Which of the crystals of space group P-43m that contain nitrogen has the wanted bulk modulus

Problem: which of the 9 crystals of space group P-43m that contain nitrogen has a bulk modulus of 68 GPa, to within 2 GPa? The bulk modulus is calculated with PBE in VASP, one candidate at a time.

The candidates and their mean nearest-neighbour distances, as found in earlier calculations, are given in the table.

| candidate | mean nearest-neighbour distance (Å) |
|---|---|
| In4AsN3 | 2.2826 |
| In4P3N | 2.3805 |
| GaIn3N4 | 2.0683 |
| Al4PN3 | 2.0042 |
| Al4AsN3 | 2.0258 |
| AlB3N4 | 1.6458 |
| Mg4SnN4 | 2.0990 |
| Al4P3N | 2.1379 |
| Ga4P3N | 2.1852 |

Earlier results for crystals of space group P-43m that contain nitrogen show that those with a larger mean nearest-neighbour distance mostly have a lower bulk modulus. This guides the choice.

Candidate 1 is Mg4SnN4, with a bulk modulus of 109 GPa. Above target, so the next candidate has a larger mean nearest-neighbour distance. This is Ga4P3N, at 2.1852 Å, giving 89 GPa. Linearly, the target corresponds to a mean nearest-neighbour distance of about 2.2757 Å. Among the remaining crystals, In4AsN3, with 2.2826 Å, is nearest. It gives 92 GPa. Against expectation, In4AsN3 moved away from the target. The mean nearest-neighbour distance is therefore not decisive on its own. The search continues. Since the value exceeds the target, we choose a larger mean nearest-neighbour distance: In4P3N (2.3805 Å), which gives 69 GPa. This is the crystal we were looking for, so the search ends here.